To find which of 12 crystals of space group Cm had an effective hole mass of 0.097 mₑ (tolerance 0.020 mₑ), I calculated the effective hole mass candidate by candidate using GPAW with local orbitals with PBE. The minimum direct gap of each candidate was already known from earlier calculations:

| candidate | minimum direct gap (eV) |
|---|---|
| In2Sb2Te5Se | 0.5 |
| Mg5Te3Se2 | 1.9 |
| Cd3Pb2TeSe4 | 1.2 |
| Mg2Cd3TeSe4 | 1.0 |
| BeCdSeS | 1.6 |
| Ca2Mg4Bi3As | 0.4 |
| MgSn5O6 | 1.7 |
| ZnCdSeS | 1.0 |
| Zn5Cd5Se8S2 | 0.7 |
| Mg3Cd5Te8 | 1.1 |
| Cd5Te3Se2 | 0.4 |
| Mg5Cd5Se8S2 | 1.2 |

Among crystals of space group Cm, earlier results showed minimum direct gap and effective hole mass mostly rising together: a larger minimum direct gap usually meant a larger effective hole mass. This guided the choice. The search began with MgSn5O6, for which I got 1.023 mₑ. Since the value was too high, I went for Ca2Mg4Bi3As, with a smaller minimum direct gap of 0.4 eV. It came out at 0.104 mₑ. That was within the tolerance of the target, so this crystal was the one I was looking for.